Calculations with PBEsol in VASP are used to find the biaxial strain in the (001) plane that brings the volume per atom of NbO2 (I4_1/a) to 11.441 Å³, within 0.020 Å³. Calculations can be done at -1.5, -0.75, 0, +0.75 and +1.5 % and at no other setting.

Starting at 0 %, the result is 11.501 Å³. It is known that stretching a crystal usually gives it more volume. With the current value too high, the search continues at −1.5 %, which yields 11.305 Å³.

A straight line through the two latest results crosses the target near −0.46 %. The closest available setting is −0.75 %, and it yields 11.402 Å³. The neighbouring settings −0.75 % and 0 % give results on either side of 11.441 Å³, but neither lies within the tolerance. The closer of the two is −0.75 %, with 11.402 Å³. A straight line between the two results reaches 11.441 Å³ at about −0.45 %.